### Which of the crystals of space group Cm meets the band gap requirement

The goal is a band gap of 1.980 eV, within 0.080 eV, and the candidates are 11 crystals of space group Cm. Calculations with HSE06 in VASP are done for one candidate at a time. Before these calculations, the structures were relaxed with PBE. The table below lists the mean atomic mass of each candidate, which is already known.

| candidate | mean atomic mass (u) |
|---|---|
| Zn3TeSeS | 72.46 |
| Si5Ge8Sn3 | 67.35 |
| MnZnTe2 | 93.88 |
| ScAlN2 | 24.99 |
| GeSnSb2Te5 | 119.21 |
| MgZn3Cd2O6 | 45.10 |
| Al4GaIn3As2P6 | 53.61 |
| Al3Ga2Sb3As2 | 73.55 |
| Ga2In3Sb2P3 | 82.03 |
| Al6SbAs4P | 51.19 |
| AlGaIn6Te7S | 106.93 |

Since earlier results for crystals of space group Cm mostly pair a higher mean atomic mass with a smaller band gap, the mean atomic mass of each candidate serves as a guide to its band gap.

We start with AlGaIn6Te7S, which gives 0.392 eV. This is too low, so the next candidate has a lower mean atomic mass: Si5Ge8Sn3, whose mean atomic mass is 67.35 u. It gives 0.633 eV. That is too low. A candidate with a lower mean atomic mass is needed, so MgZn3Cd2O6 (45.10 u) comes next and gives 2.093 eV. A linear estimate from the last two results places the target near a mean atomic mass of 46.82 u. The closest remaining candidate is Al6SbAs4P (51.19 u), which gives 1.944 eV. This crystal meets the requirement, and the search ends here.